### Locating the thickness of a film with (110) faces that gives CuInS2 (I-42d) a chosen band gap

For CuInS2 (I-42d), the question is which thickness of a film with (110) faces gives a band gap of 0.67 eV, to within 0.03 eV. It is answered with PBEsol calculations in VASP. Runs can be performed only at 3.9, 5.8, 7.8 and 9.7 Å.

At 3.9 Å, the first result is 1.40 eV. Too high at the first, end-of-range setting. That leaves settings on one side only. The next, 7.8 Å, gives 0.74 eV.

The last step helped but did not reach the target. The next run, at 9.7 Å, gives 0.67 eV. That is close enough to 0.67 eV, and the search finishes here.